We want the share of As replaced by Sb at which AlInAsP (Pmm2) has a lattice parameter a of 4.25 Å, give or take 0.01 Å, and find it with PBE in VASP 6.6.1. Only the settings 0, 33.3, 66.7 and 100 % are available for runs.

Starting at 66.7 %, the result is 4.20 Å. The value is too low, but one run alone does not tell us which way to move. A second run at 100 % gives 4.25 Å. This meets the target of 4.25 Å within the tolerance, so no further runs are needed.